This section describes a search among 9 films with (311) faces for a surface energy of 0.4 J/m², within a tolerance of 0.1 J/m². Each candidate was calculated in turn with PET-OMAD-S as implemented in UPET.

For each candidate, the mean nearest-neighbour distance is already known from earlier calculations, as listed below.

```
candidate  crystal structure    film  mean nearest-neighbour distance (Å)
Rh(311)                  fcc  12.5 Å                                2.610
W(311)                   bcc  13.9 Å                                2.641
Sr(311)                  bcc   8.0 Å                                3.940
Pd(311)                  fcc  10.5 Å                                2.669
In(311)                  fcc   9.7 Å                                3.148
Ru(311)                  fcc  13.5 Å                                2.586
Nb(311)                  bcc   5.5 Å                                2.690
LiCd(311)              Fd-3m   7.8 Å                                2.741
Al(311)                  fcc   3.6 Å                                2.792
```

Among films with (311) faces, a larger mean nearest-neighbour distance mostly goes with a lower surface energy, according to earlier results. This guides which candidate to try next.

We started with Pd(311), which gives 1.8 J/m². Since the result is too high, we moved to a larger mean nearest-neighbour distance and calculated In(311) (3.148 Å), obtaining 0.5 J/m². That matches the target of 0.4 J/m², so this is the crystal sought, found after two runs.